The task is to find out at which thickness of a film with (001) faces the mean nearest-neighbour distance of TiC (rock salt) equals 2.0868 Å, within 0.0010 Å, using calculations with PBEsol in VASP 6.6.1. Only the settings 4.3, 8.6, 12.9 and 17.2 Å can be used for the runs, so we have to pick from this list.

Our first run is at 12.9 Å. It gives 2.1086 Å.

The result is too high, but a single run does not show which way to move. A second run at 8.6 Å gives 2.1046 Å.

We moved in the right direction, but not far enough yet. The next run is at 4.3 Å, and it gives 2.0863 Å.

Good, that lies within the tolerance of the target value. The search ends here.